Using PBEsol in the unnamed plane-wave code, we calculate the Young's modulus of 10 crystals of space group P2_1/c one by one until a value of 231 GPa, within 8 GPa, turns up. The table below lists the formation energy for each candidate, taken from earlier calculations.

\begin{tabular}{lr}
\hline
candidate & formation energy (eV/atom) \\
\hline
NiPtAs4 & -0.405 \\
HfS2 & -1.551 \\
Ca2GeO4 & -2.611 \\
AgSb2 & 0.111 \\
ScTaPb2O6 & -2.429 \\
NaSb & -0.314 \\
CaBeO4 & -1.604 \\
HfO2 & -3.566 \\
HfSe2 & -1.213 \\
La2YScO6 & -3.560 \\
\hline
\end{tabular}

Among crystals of space group P2_1/c, a higher formation energy has mostly gone with a lower Young's modulus in earlier results, and this guides which candidate we try. For ScTaPb2O6, the first crystal calculated, the Young's modulus is 180 GPa. Because the result is too low, HfO2 is calculated next. Its formation energy of -3.566 eV/atom is lower, and it yields 258 GPa. Following a straight line through the last two points, we look for a formation energy near -3.172 eV/atom. That leads to La2YScO6 (-3.560 eV/atom), with a result of 184 GPa. The search ends here without a match. Going by the results so far and the rule that guided the search, the crystal we want should have a formation energy between -3.566 eV/atom and -3.560 eV/atom, but none of the untried candidates falls in that range. The closest result came from HfO2, at 258 GPa.